Finding the pressure that gives Sc (hcp) a target Fermi velocity

Task: find the pressure at which the Fermi velocity of Sc (hcp) reaches 2.43 ×10⁵ m/s, within 0.01 ×10⁵ m/s. Each run calculates the Fermi velocity with revPBE in GPAW. The available settings are 0, 1.5, 3 and 4.5 GPa. Runs at other settings are not possible.

Run 1 at 0 GPa: 2.22 ×10⁵ m/s. The first run used an end of the available range and gave a value below the target. Only settings on one side remain, so 3 GPa is run next. It gives 2.36 ×10⁵ m/s.

From a straight line through the last two results, the target lies near 4.5 GPa. At 4.5 GPa, the closest available setting, the result is 2.43 ×10⁵ m/s. This meets the target 2.43 ×10⁵ m/s within the tolerance. The search ends here, after three runs.